The aim is to find the biaxial strain in the (0001) plane at which Pt3TeSe5 (P3m1) has a density of 9.71 g/cm³, to within 0.02 g/cm³. Calculations were carried out with PBE+D3(BJ) in GPAW. Runs can be carried out at 0, +1.5, +3 and +4.5 % and at no other settings.

The search begins at 0 %, where the result is 10.03 g/cm³. The result up to this point is too high. Given that stretching a crystal usually lowers its density, the setting +3 % is taken next, and it gives 9.81 g/cm³. Fitting a straight line to the two most recent points suggests about +4.4 %. The closest setting that can be used is +4.5 %, where the result is 9.71 g/cm³. As this lies within the tolerance around the target value, 9.71 g/cm³, the search stops here after three runs.